Using PBEsol in SIESTA, I searched for the biaxial strain in the (110) plane at which the density of CsO2 (I4/mmm) equals 3.99 g/cm³, within a tolerance of 0.01 g/cm³. As it stands, we can compute results at 0, +1, +2 and +3 % and at no other settings.

A first run at 0 % gave a value of 4.19 g/cm³. With the result too high, I relied on the fact that stretching a crystal usually lowers its density. That points towards +1 %, which gave 4.12 g/cm³. A linear estimate based on the last two runs gives about +2.9 %, so I took the nearest available setting, +3 %. It gave 3.99 g/cm³. As this is within the tolerance, no further runs were needed. The search took three runs in total.